At which thickness of a film with (11-20) faces does the mean nearest-neighbour distance of Al2BAs3 (P3m1) reach 2.195 Å, within 0.003 Å? Calculations with PBEsol in GPAW answer this. Only the settings 3.8, 5.7, 7.6 and 9.5 Å are available for runs.

The first run, at 7.6 Å, gives 2.243 Å. This lies above the target. To see which way the value moves, a second run is made at 5.7 Å, which gives 2.212 Å. Moving on in the same direction, the next run at 3.8 Å gives 2.194 Å. The target, 2.195 Å, is reached within the tolerance, so the search ends.